This memo sets out a search among 12 crystals that contain phosphorus for a transverse speed of sound of 3.77 km/s within 0.08 km/s, calculating one candidate at a time with PBEsol in the unnamed code.

For each candidate, the mean nearest-neighbour distance from previous calculations is tabulated below.

```
candidate,structure,mean nearest-neighbour distance (Å)
B5SbAs3P,R3m,2.047
Al2Ga4P3N3,C222,2.049
CdPbAsP,Cc,2.584
Ga5InP6,P3m1,2.371
AlInBP3,Cm,2.143
MgSiP2,I-42d,2.322
Al7GaP8,Pm,2.364
ZnP4,P2_1/c,2.236
Ga6SbP5,P3m1,2.378
In2CuPSe2,I-4m2,2.469
In5AsP3N,Imm2,2.456
In5As2P3,I-4m2,2.570
```

In crystals that contain phosphorus, earlier calculations show the transverse speed of sound tending to be lower when the mean nearest-neighbour distance is larger. Candidates are chosen with this in mind.

We began with Ga5InP6, which gives 3.32 km/s. Next comes MgSiP2, chosen for its smaller mean nearest-neighbour distance of 2.322 Å because the last result was too low, and it yields 3.72 km/s. This is the crystal sought, and the search ends after two runs.